## BaZnSe2 (P3m1): finding the pressure that gives a chosen minimum direct gap

Which pressure puts the minimum direct gap of BaZnSe2 (P3m1) at 0.99 eV, within 0.01 eV? Calculations with PBE in Quantum ESPRESSO settle it. Runs are only available at 0, 0.5, 1, 1.5 and 2 GPa.

A first run at 0.5 GPa gives 1.03 eV. Too high. With one point the direction is unclear, so a second run at 1 GPa gives 1.06 eV.

The last two runs, joined by a straight line, put the target near −0.17 GPa. The closest available, 0 GPa, gives 0.99 eV. This is within the tolerance, and the search is done.